I go through 10 niobium-doped crystals that contain oxygen one by one, calculating the change in volume per atom with r2SCAN in the unnamed code, until one is within 0.200 % of -0.824 %. From earlier calculations I already have the distance to the site's neighbours of each candidate:

```json
[
  {"candidate": "SiO2", "crystal structure": "P3_221", "defect": "Nb-doped, cell of 27 atoms", "mean distance to neighbours (Å)": 1.9138},
  {"candidate": "TaAlO4", "crystal structure": "Pbcn", "defect": "Nb-doped, cell of 48 atoms", "mean distance to neighbours (Å)": 2.0051},
  {"candidate": "PbO2", "crystal structure": "Pa-3", "defect": "Nb-doped, cell of 48 atoms", "mean distance to neighbours (Å)": 2.0149},
  {"candidate": "LaTa2AgO7", "crystal structure": "I-4m2", "defect": "Nb-doped, cell of 44 atoms", "mean distance to neighbours (Å)": 2.0100},
  {"candidate": "HfTiO4", "crystal structure": "Pmc2_1", "defect": "Nb-doped, cell of 24 atoms", "mean distance to neighbours (Å)": 1.9246},
  {"candidate": "Ba3ZrHf2O9", "crystal structure": "P4/mmm", "defect": "Nb-doped, cell of 30 atoms", "mean distance to neighbours (Å)": 2.0545},
  {"candidate": "BiVO4", "crystal structure": "I4_1/amd", "defect": "Nb-doped, cell of 36 atoms", "mean distance to neighbours (Å)": 1.8395},
  {"candidate": "Ni2SiO4", "crystal structure": "spinel", "defect": "Nb-doped, cell of 28 atoms", "mean distance to neighbours (Å)": 1.8884},
  {"candidate": "Ba2SnO4", "crystal structure": "I4/mmm", "defect": "Nb-doped, cell of 35 atoms", "mean distance to neighbours (Å)": 2.0685},
  {"candidate": "Ba2ZrSnO6", "crystal structure": "Fm-3m", "defect": "Nb-doped, cell of 40 atoms", "mean distance to neighbours (Å)": 2.0510}
]
```

Earlier results for niobium-doped crystals that contain oxygen show that those with a larger distance to the site's neighbours mostly have a smaller change in volume per atom. I use this to choose the next candidate. I start with Nb-doped BiVO4: 1.623 %. That is above the target. I move to a larger distance to the site's neighbours and take Nb-doped SiO2 (1.9138 Å), which gives 8.142 %. Nb-doped SiO2 does not follow the guide: its result is further off. So distance to the site's neighbours is not the only thing that matters, and I continue. Since the value is too high, I pick Nb-doped Ba3ZrHf2O9, whose distance to the site's neighbours is larger at 2.0545 Å. Result: -0.821 %. It matches -0.824 % within the tolerance, so this is the crystal I wanted.